Using PET-OMat-S in UPET, runs at several settings of the share of Ni replaced by Pt are made until the mean nearest-neighbour distance of CoNi3 (Cu3Au type) lies within 0.010 Å of 2.748 Å. Calculations are available only at 0, 16.7, 66.7, 83.3 and 100 %.

The search begins at 16.7 %, with a result of 2.534 Å. This lies below the target, and the direction is not yet known. The second run, at 0 %, gives 2.480 Å.

A linear estimate from the last two runs places the target near 83 %. The closest setting that can be run is 83.3 %, and it gives 2.702 Å. The change was in the right direction, though too small, so 100 % is tried next, with 2.745 Å. This run is within the tolerance, and the search concludes after four runs.

All runs from this section are summarized below in chronological order.

| share replaced (%) | mean nearest-neighbour distance (Å) |
|---|---|
| 16.7 | 2.534 |
| 0 | 2.480 |
| 83.3 | 2.702 |
| 100 | 2.745 |